Finding the biaxial strain in the (010) plane that gives NbW3S8 (Pmm2) a chosen strain normal to the plane

The task here is to find the biaxial strain in the (010) plane that brings the strain normal to the plane of NbW3S8 (Pmm2) to -0.131 %, with a tolerance of 0.030 %. The answer comes from calculations with PBE+D3(BJ) using VASP. Calculations are available only at the following settings: -1, -0.5, +0.5 and +1 %.

Our starting point is -0.5 %, which gives 0.134 %. The value so far is too high. Since a crystal that is stretched in a plane usually gets thinner across it, the next setting should lie on the side this indicates, so we try +0.5 %. It gives -0.132 %. That is close enough to -0.131 %, and the search stops after two runs.